## Finding the biaxial strain in the (001) plane that gives Mg4ZrSnO8 (P2/m) a chosen density

Using VASP 6.6.1 with r2SCAN, runs at several values of the biaxial strain in the (001) plane are made until the density of Mg4ZrSnO8 (P2/m) is within 0.010 g/cm³ of 4.410 g/cm³. Runs are available only at the following settings: 0, +1.5, +3 and +4.5 %.

The first calculation is done at 0 % and comes out at 4.587 g/cm³.
The value so far is too high. Since stretching a crystal usually lowers its density, the next setting to try is +1.5 %, and it gives 4.497 g/cm³.
Drawing a straight line through the last two results puts the target near +2.9 %. The closest setting on offer is +3 %, and it gives 4.410 g/cm³.
That is within the tolerance, so the search ends here.